A target maximum zone-centre phonon frequency without LO shift among crystals that contain silicon

Question: which of 12 crystals that contain silicon has a maximum zone-centre phonon frequency without LO shift of 400.3 cm⁻¹, within 20.0 cm⁻¹? We calculate the maximum zone-centre phonon frequency without LO shift with SevenNet-l3i5 in SevenNet, one candidate at a time.

The table lists the mean nearest-neighbour distance of every candidate, taken from earlier calculations.

| candidate | mean nearest-neighbour distance (Å) |
|---|---|
| Cu2SiO4 (I4_1/amd) | 1.7388 |
| Rh3Si2Se2 (R-3m) | 2.4369 |
| CoIrSi (P6_3/mmc) | 2.4248 |
| NbSi5SnC5 (Pm) | 1.9339 |
| NiRuSi2 (P2_1) | 2.3867 |
| K2Sr8Si3S5 (Fmm2) | 2.8356 |
| NiPd2SiGe2 (P-4m2) | 2.5244 |
| Si3Ge (P-4m2) | 2.3849 |
| Ni3PdSi2Ge2 (Pm) | 2.3451 |
| PtSiPb (half-Heusler) | 2.7727 |
| Ni2Si (antifluorite) | 2.3005 |
| Hf3Si3N8 (R3) | 1.8152 |

For crystals that contain silicon, earlier results point one way: a larger mean nearest-neighbour distance mostly comes with a lower maximum zone-centre phonon frequency without LO shift. The choice of candidate follows this.

1. First candidate: Si3Ge. Its maximum zone-centre phonon frequency without LO shift comes out at 441.4 cm⁻¹.
2. Too high. So next a crystal with a larger mean nearest-neighbour distance: Rh3Si2Se2, whose mean nearest-neighbour distance is 2.4369 Å. It gives 330.9 cm⁻¹.
3. Below target. Next is NiRuSi2, with a smaller mean nearest-neighbour distance of 2.3867 Å. Result: 394.6 cm⁻¹.

That fits, so the search stops with this crystal after three runs.